The task is to find, among 12 crystals that contain phosphorus, a crystal with a minimum direct gap of 0.316 eV within 0.070 eV. We use rSCAN in GPAW and treat the candidates one by one. We take the crystal structures from relaxations carried out beforehand with PBE. We know the mean atomic mass of all candidates in advance, as the table below shows.

```json
[
  {"candidate": "Li3PSe2S2", "structure": "Fmm2", "mean atomic mass (u)": 34.23},
  {"candidate": "Ga2AsP", "structure": "P-4m2", "mean atomic mass (u)": 61.34},
  {"candidate": "Al3InAs2P2", "structure": "Fmm2", "mean atomic mass (u)": 50.94},
  {"candidate": "Al5GaP6", "structure": "Cm", "mean atomic mass (u)": 32.54},
  {"candidate": "Ga4AsP3", "structure": "P3m1", "mean atomic mass (u)": 55.84},
  {"candidate": "GaAlP2", "structure": "P-4m2", "mean atomic mass (u)": 39.66},
  {"candidate": "Ga3AsP2", "structure": "P3m1", "mean atomic mass (u)": 57.67},
  {"candidate": "InBP2", "structure": "R3m", "mean atomic mass (u)": 46.89},
  {"candidate": "Ga3In2As2P3", "structure": "Cm", "mean atomic mass (u)": 68.16},
  {"candidate": "In2AsP", "structure": "P-4m2", "mean atomic mass (u)": 83.88},
  {"candidate": "Ca2PbP2", "structure": "P-4m2", "mean atomic mass (u)": 69.86},
  {"candidate": "Ga2In2SbAs2P", "structure": "C2", "mean atomic mass (u)": 83.96}
]
```

The choice of the next candidate follows a trend seen in earlier results for crystals that contain phosphorus: a higher mean atomic mass mostly comes with a smaller minimum direct gap. A first calculation, for Ga3AsP2, returns 1.439 eV. Too high a value calls for a higher mean atomic mass. With 83.88 u, In2AsP fits, and its calculation yields 0.285 eV. With this crystal the search reaches its goal. It takes two runs in all.